### Finding the pressure at which MgFePbH6 (F-43m) reaches a target volume per atom

Which pressure gives MgFePbH6 (F-43m) a volume per atom of 8.199 Å³, allowing 0.070 Å³? The answer comes from calculations with PBEsol, run in GPAW. Runs can only be done at 0, 4, 8, 12 and 16 GPa. Nothing in between is available.

At 16 GPa, the first calculation yields 7.615 Å³.

The value so far is too low. Since pressure lowers the volume per atom, the next run moves to 8 GPa, which gives 8.222 Å³. After two runs, the setting 8 GPa gives 8.222 Å³ and meets the target.